# Finding the right pressure for a chosen volume per atom in W2SO9 (Cmmm)

At which pressure does the volume per atom of W2SO9 (Cmmm) reach 13.530 Å³, within 0.020 Å³? Calculations with SevenNet-l3i5 in SevenNet 0.13.0 can answer this. Runs were possible at a fixed set of settings only. These were 0, 1.5, 3 and 6 GPa.

The search begins at 0 GPa, with a result of 13.646 Å³. The current value is too high. Here the physics helps, since pressure lowers the volume per atom. The next setting is therefore 1.5 GPa. It gives 13.528 Å³. That meets the target of 13.530 Å³, so the search is over. Exactly 13.530 Å³ would lie near 1.47 GPa, if we interpolate between the runs.